We want to find the pressure at which the mean nearest-neighbour distance of TaP (NiAs type) reaches 2.490 Å, within 0.001 Å. To answer this, we run MACE-MPA-0 calculations in MACE 0.3.16. Calculations can be run only at the settings 0, 2.5, 5 and 7.5 GPa.

The first run, at 0 GPa, gives 2.509 Å. We know that pressure usually brings the atoms closer together. With the current value too high, this points to 2.5 GPa as the next setting, and the run there gives 2.502 Å.

A straight line through the last two runs reaches the target at about 6.8 GPa. The nearest setting available is 7.5 GPa, which gives 2.490 Å. Since this falls within the tolerance, the search ends after three runs.